At which biaxial strain in the (100) plane would the minimum direct gap of BaTi2O5 (C2) come to 4.83 eV, within 0.01 eV? We answered this with PBE0 runs in VASP 6.6.1. All structures had first been relaxed with PBEsol. Only the settings -3.6, -2.4, -1.2 and 0 % were accessible to the calculations.

Starting at −3.6 %, we obtained 4.74 eV. With the first run at one end of the range and its value too low, the remaining settings all lay on one side. We ran −1.2 % next and obtained 4.80 eV. Following a straight line through the previous two runs to about 0.0 %, we ran at the nearest setting, 0 %, and obtained 4.83 eV. This was within the tolerance, and the search ended after three runs.

The table below lists all runs described above, in the order in which they were made.

| strain (%) | minimum direct gap (eV) |
|---|---|
| −3.6 | 4.74 |
| −1.2 | 4.80 |
| 0 | 4.83 |